# Band gap of InSe (R3m) tuned by biaxial strain in the (0001) plane

Goal: a band gap of 1.400 eV (within 0.020 eV) for InSe (R3m), to be reached by adjusting the biaxial strain in the (0001) plane. All runs used B3LYP in VASP 6.6.1. Structures used here came from an earlier relaxation with PBE+D3(BJ). We could run the calculations at -0.75, 0, +0.75 and +1.5 %, and at no other settings.

The series began at +1.5 %, with a result of 0.936 eV. The result of the first run, made at an end of the range of settings, was too low. That left only the settings on one side. +0.75 % was tried next and gave 1.101 eV.

Fitting a straight line to the last two runs gave about −0.61 %. The closest setting on hand, −0.75 %, was run next and gave 1.405 eV. That met the target within the tolerance. The search was closed after three runs.